Reaching a target minimum optical phonon frequency in SiGeO4 (Cmmm) by varying the strain along [100] under uniaxial stress

We want the strain along [100] under uniaxial stress at which SiGeO4 (Cmmm) has a minimum optical phonon frequency of 183.3 cm⁻¹. A deviation of up to 0.6 cm⁻¹ is acceptable. The calculations use PBE in VASP. Runs are available only at -2, -1, 0, +1 and +2 %.

The starting point is 0 %. There the value is 184.9 cm⁻¹.
This value is too high. One run does not show which way to go. So a second run is made at +2 %, and it gives 188.5 cm⁻¹.
A linear estimate from the last two runs points to about -0.9 %. The closest setting we can use is -1 %. The result there is 182.0 cm⁻¹.
Consider the neighbours -1 % and 0 %. One result lies below 183.3 cm⁻¹, the other above. Both lie outside the tolerance. The closer of the two is -1 %, at 182.0 cm⁻¹. Drawing a straight line between them gives about -0.6 % for the target.